## Finding the strain along a shortest lattice vector under uniaxial stress that gives MoTeS (single layer) the wanted minimum direct gap

The goal is a minimum direct gap of 1.400 eV for MoTeS (single layer), within 0.008 eV. We change the strain along a shortest lattice vector under uniaxial stress and calculate the minimum direct gap with r2SCAN, using the unnamed code. The available settings are -2, -1, 0, +1 and +2 %. No other values can be used.

First we calculate at 0 %. This gives 1.466 eV. Too high. With only one run, the direction is unknown. So we try +2 % next and get 1.395 eV. The result is within the tolerance. The search is done. If we interpolate between the runs, we get exactly 1.400 eV at about +1.86 %.